## Matching a required entropy at 298 K within a set of crystals with the antifluorite structure

Calculations with PET-OMAD-S in UPET were run one candidate at a time to find which of 8 crystals with the antifluorite structure gives an entropy at 298 K of 30.7 J/(K·mol of atoms) within 1.0 J/(K·mol of atoms).

Known values of the mean atomic mass for the candidates are tabulated below.

```
candidate  mean atomic mass (u)
Be2C                       10.0
In2Au                     142.2
In2Pt                     141.6
K2Se                       52.4
Al2Pt                      83.0
Na2Te                      57.9
Li2S                       15.3
Rb2S                       67.7
```

The candidates were ordered using a trend found in earlier results for crystals with the antifluorite structure: those with a higher mean atomic mass mostly had a higher entropy at 298 K.

Run one was done for Rb2S and gave 47.8 J/(K·mol of atoms).

With the result too high, the search moved to a lower mean atomic mass: Be2C (10.0 u), which gave 6.4 J/(K·mol of atoms).

A straight-line estimate through the two latest results pointed to a mean atomic mass near 43.9 u. Among the candidates left, K2Se (52.4 u) was closest. Its result was 45.3 J/(K·mol of atoms).

To bring the value down, a lower mean atomic mass was needed. Li2S, at 15.3 u, was calculated and returned 20.0 J/(K·mol of atoms).

Result: no crystal found. The rule used for the search, together with the results obtained, indicated a mean atomic mass between 15.3 u and 52.4 u. None of the candidates not yet tried lay within those limits. The closest was Li2S, at 20.0 J/(K·mol of atoms). In total, four runs were made.